Determination of the pressure that sets the lattice parameter c of AlGaIn2AsP3 (Pmm2)

To find the pressure giving AlGaIn2AsP3 (Pmm2) a lattice parameter c of 5.7611 Å (tolerance 0.0040 Å), a series of PBE calculations was run in CP2K. Settings other than 0, 1, 2 and 3 GPa cannot be run.

The first run, at 0 GPa, gives 5.8188 Å.
The current result is too high. Since pressure usually shortens the lattice parameters, the next run uses 2 GPa, on the side this indicates. It gives 5.7635 Å.
The deviation from the target is within the tolerance, which ends the search.